Finding the thickness of a film with (110) faces that gives AlP (zinc blende) the wanted minimum direct gap

Using the unnamed code with PBE, I looked for the thickness of a film with (110) faces at which the minimum direct gap of AlP (zinc blende) came to 2.44 eV, allowing a deviation of 0.04 eV. I was limited to runs at 3.9, 7.8, 11.7 and 15.6 Å, so no intermediate settings were tried.

Starting at 7.8 Å, I got 1.82 eV.

Too low, and one point was not enough to know the direction. A second run at 15.6 Å gave 1.68 eV.

The last step had gone the wrong way, so the next run was at 3.9 Å, on the other side. It gave 2.44 eV.

Since that was close enough to 2.44 eV, no further runs were needed.